Which of the crystals of three elements has the wanted formation energy

Among 10 crystals of three elements, we looked for one with a formation energy of -1.1636 eV/atom, allowing 0.0600 eV/atom, and evaluated the candidates one by one with MACE-MPA-0 in MACE 0.3.16. The table below lists the mean nearest-neighbour distance of each candidate, as known from earlier calculations.

```
candidate         mean nearest-neighbour distance (Å)
InCuSn2 (P-6m2)                                 2.787
SiSnS4 (C2)                                     2.213
Hf3CrN4 (C2/m)                                  2.190
Mg2MnS3 (I-4m2)                                 2.449
TaAsO (P2_1/c)                                  2.220
Ta6As5P (P-62m)                                 2.582
Th2Au3Pd (P-6m2)                                2.923
Si3Ge4Sn (P-4m2)                                2.451
ScAl2N3 (Cc)                                    1.921
NiCu2Ru (R3m)                                   2.551
```

For crystals of three elements, earlier results show a higher formation energy mostly where the mean nearest-neighbour distance is larger, so this trend guides the search.

For Si3Ge4Sn, the first candidate, the formation energy is 0.0618 eV/atom. The result exceeds the target, so the next choice was ScAl2N3, with its smaller mean nearest-neighbour distance of 1.921 Å. It gives -1.5059 eV/atom. As this falls short of the target, we moved to Hf3CrN4, a crystal with a larger mean nearest-neighbour distance (2.190 Å), which gives -1.4356 eV/atom. Too low, so a larger mean nearest-neighbour distance was needed next. TaAsO, with a mean nearest-neighbour distance of 2.220 Å, yields -1.3493 eV/atom. This is too low, so we turned to a crystal with a larger mean nearest-neighbour distance: Mg2MnS3, whose mean nearest-neighbour distance is 2.449 Å, gives -1.1419 eV/atom. This is within the tolerance, so the crystal sought has been found after five runs.